Calculations with PBE+D3(BJ) in GPAW were used to find the biaxial strain in the (0001) plane that brought the volume per atom of TiSe2 (CdI2 type) to 20.69 Å³, within 0.03 Å³. Only the settings -1, -0.5, 0, +0.5 and +1 % were available for runs.

The first run, at 0 %, gave 20.45 Å³. So far the result was too low. It is known that stretching a crystal usually gives it more volume. On that basis +0.5 % was chosen next. It gave 20.60 Å³. A linear estimate placed the target at about +0.80 %. The run was made at +1 % instead, as the nearest possible setting, and gave 20.76 Å³. The search stopped without success. Runs at the neighbouring settings +0.5 % and +1 % fell on either side of the target, 20.69 Å³, both outside the tolerance. +1 % was the closer, with 20.76 Å³. By linear interpolation the target corresponded to about +0.78 %.